# Candidate crystals that contain tantalum for a prescribed maximum zone-centre phonon frequency without LO shift

Among 8 crystals that contain tantalum, the aim is to find one with a maximum zone-centre phonon frequency without LO shift of 299.7 cm⁻¹, within 6.0 cm⁻¹. The maximum zone-centre phonon frequency without LO shift is calculated with PBE+D3(BJ) in the unnamed plane-wave code, one candidate at a time.

The table below lists the bulk modulus for each candidate. These values come from earlier calculations.

| candidate | structure | bulk modulus (GPa) |
|---|---|---|
| TaPBr8 | P2/m | 15.8 |
| HfTaSe4 | P2/m | 42.3 |
| TiTaSe4 | P-6m2 | 50.5 |
| HfTaSe4 | C2/m | 42.5 |
| Ta2Mo2TeSe7 | P3m1 | 52.4 |
| TaWS4 | Cm | 61.7 |
| TaMoSe4 | P-6m2 | 52.6 |
| TaNbW2Se4S4 | P-6m2 | 58.1 |

Among crystals that contain tantalum, the bulk modulus and the maximum zone-centre phonon frequency without LO shift mostly rise together, according to earlier results. The search uses this relation.

The first candidate is TaMoSe4. Its maximum zone-centre phonon frequency without LO shift comes out as 335.4 cm⁻¹. The value exceeds the target, so the search moves to a lower bulk modulus. The next candidate, HfTaSe4 (C2/m), has 42.5 GPa. It yields 244.4 cm⁻¹. Fitting a straight line through the last two results points to a bulk modulus of about 48.6 GPa. TiTaSe4 is the closest candidate left, at 50.5 GPa, and gives 312.3 cm⁻¹. The search ends without a match. The results so far and the rule that guided the search put the bulk modulus of the wanted crystal between 42.5 GPa and 50.5 GPa. None of the untried candidates falls in that range. The closest result was that of TiTaSe4, at 312.3 cm⁻¹.